This section determines the pressure that gives LaOs4As12 (Im-3) a density of 10.15 g/cm³, within 0.03 g/cm³, from PET-OMAD-S calculations in UPET. The available settings are limited to 0, 3, 6 and 9 GPa.

At 0 GPa, the first calculation yields 9.59 g/cm³. So far the result is too low. From physics, pressure raises the density. This points to 3 GPa, and the run gives 9.80 g/cm³. A straight line through the last two runs reaches the target at about 8.0 GPa. The nearest available setting is 9 GPa, which gives 10.17 g/cm³. The result meets the target of 10.15 g/cm³ within the tolerance, so the search stops after three runs.